A crystal with the wanted band gap among crystals of space group C2

Question: which of 8 crystals of space group C2 reaches a band gap of 1.6 eV, to within 0.2 eV? Candidates are run one after another with PBE in the unnamed code.

We already have the mean atomic mass for all candidates, as shown here:

| candidate | mean atomic mass (u) |
|---|---|
| ScAlIn2N4 | 45 |
| Hf2GeO6 | 58 |
| Ti3TaSi6Ge2 | 53 |
| Ge2Se3S | 69 |
| Ga3In2N5 | 51 |
| Ta2Si3Ge | 86 |
| LuB3O6 | 30 |
| V2ZnCdO7 | 36 |

Among crystals of space group C2, a higher mean atomic mass has mostly gone with a smaller band gap in earlier results, and the search uses that as a guide.

First up is LuB3O6. Its band gap comes out at 5.1 eV. Since that is too high, we pick Hf2GeO6, whose mean atomic mass is higher at 58 u. Its result is 4.3 eV. That is too high, so next comes a crystal with a higher mean atomic mass: Ta2Si3Ge, at 86 u. It gives 0.0 eV. That is too low, so next comes a crystal with a lower mean atomic mass: Ge2Se3S, at 69 u. It gives 1.7 eV. That matches the target of 1.6 eV, so the search ends here.